The aim was to find the strain along [010] under uniaxial stress at which the minimum direct gap of Ga7InSe4S4 (Cm) reached 1.22 eV, within 0.02 eV. This was done with PBE+D3(BJ) calculations in VASP. The calculations were restricted to the settings -2, -1, 0, +1 and +2 %, and no other values were accessible.

The first value obtained, at 0 %, was 1.07 eV. The value was too low. Since one run alone did not show which way to go, a second run followed at -1 %, giving 1.15 eV. A linear estimate from the last two runs put the target at about -1.9 %, so the next run was made at the nearest available setting, -2 %. It gave 1.23 eV. The result lay within the tolerance of the target, so the search for 1.22 eV was complete after three runs.